### Locating a required maximum zone-centre phonon frequency without LO shift among crystals of space group P3m1

The question is which of 12 crystals of space group P3m1 has a maximum zone-centre phonon frequency without LO shift of 368.6 cm⁻¹, within 20.0 cm⁻¹. The maximum zone-centre phonon frequency without LO shift is calculated for one candidate at a time with PET-MAD-S 1.6 in UPET.

For each candidate, the volume per atom has already been calculated. The values are as follows.

| candidate | volume per atom (Å³) |
|---|---|
| HfNbW4C6 | 10.84 |
| MgGeSe2 | 26.38 |
| Sc2Ga3BiN6 | 11.11 |
| HgGeN2 | 13.78 |
| SiSn2Pb | 32.65 |
| GaIn5P6 | 24.81 |
| Ga2InBi3 | 34.16 |
| GaSb2AsP2 | 30.27 |
| TiTa2Nb3N6 | 10.68 |
| Ga3SbPN | 19.64 |
| Ti3Al2RuN2 | 13.02 |
| InTlN2 | 16.53 |

Earlier results show a trend for crystals of space group P3m1: those with a larger volume per atom mostly have a lower maximum zone-centre phonon frequency without LO shift. Candidates are chosen with this in mind.

The search starts with Ga2InBi3, for which the calculation gives 181.3 cm⁻¹.

As the value is too low, a candidate with a smaller volume per atom is selected, namely MgGeSe2, with 26.38 Å³. Its result is 228.5 cm⁻¹.

To bring the result up, a candidate with a smaller volume per atom is needed. The next calculation is for Ga3SbPN, with a volume per atom of 19.64 Å³, and gives 618.0 cm⁻¹.

A linear estimate through the last two points indicates a volume per atom of about 23.96 Å³ for the target. The remaining candidate nearest to this is GaIn5P6, at 24.81 Å³, which gives 361.3 cm⁻¹.

This lies within the tolerance, and the crystal is accordingly the one being looked for.